Among 14 crystals of space group Pmmm, a crystal with a density of 9.7 g/cm³ ± 0.3 g/cm³ is sought. Candidates are calculated one by one with PET-OMat-S in UPET.

The mean atomic mass of each candidate is already known:

```json
[
  {"candidate": "MnFe2Ni5Pt4", "mean atomic mass (u)": 103},
  {"candidate": "HfTi2VSi4", "mean atomic mass (u)": 55},
  {"candidate": "TiTaCu2", "mean atomic mass (u)": 89},
  {"candidate": "Ta2Ni5Pd5", "mean atomic mass (u)": 99},
  {"candidate": "MnCuPd2", "mean atomic mass (u)": 83},
  {"candidate": "CoCuPdPt", "mean atomic mass (u)": 106},
  {"candidate": "ZnFeNi2", "mean atomic mass (u)": 60},
  {"candidate": "VPdPt", "mean atomic mass (u)": 117},
  {"candidate": "CuPd3", "mean atomic mass (u)": 96},
  {"candidate": "NiIrW2", "mean atomic mass (u)": 155},
  {"candidate": "Mg3SnTe2Se2", "mean atomic mass (u)": 76},
  {"candidate": "CuRh3", "mean atomic mass (u)": 93},
  {"candidate": "V2Ni5Pd5", "mean atomic mass (u)": 77},
  {"candidate": "Nb2Ni5Pd5", "mean atomic mass (u)": 84}
]
```

For crystals of space group Pmmm, earlier results indicate that the density is mostly higher when the mean atomic mass is higher. This is used to select candidates.

1. The search begins with Mg3SnTe2Se2, for which the calculated density is 4.9 g/cm³.
2. The value is below the target. The next candidate, VPdPt, has a higher mean atomic mass (117 u) and gives 13.4 g/cm³.
3. By a linear estimate, the target corresponds to a mean atomic mass of roughly 99 u. Of those left, Ta2Ni5Pd5, at 99 u, is the closest and yields 11.9 g/cm³.
4. Linear estimate from the last two points: target at a mean atomic mass of about 73 u. Closest remaining candidate: V2Ni5Pd5, at 77 u. Result: 9.8 g/cm³.

This meets the target within the tolerance, and the search among the crystals ends here.